**Setting the pressure to obtain a given minimum direct gap for ZrHf2O6 (P-3m1)**

Calculations with r2SCAN in GPAW locate the pressure at which the minimum direct gap of ZrHf2O6 (P-3m1) comes to 4.377 eV, accepting a deviation of 0.009 eV. We compute this quantity only at 0, 5, 10 and 15 GPa.

We start at 0 GPa and obtain 4.202 eV. Because the first run sits at an extreme setting and its value falls short of the target, every remaining candidate lies on one side. The next run uses 5 GPa and yields 4.266 eV.

A straight line through the last two runs reaches the target at about 13.7 GPa. The nearest available setting, 15 GPa, gives 4.380 eV. The result meets the tolerance, and no further runs are needed.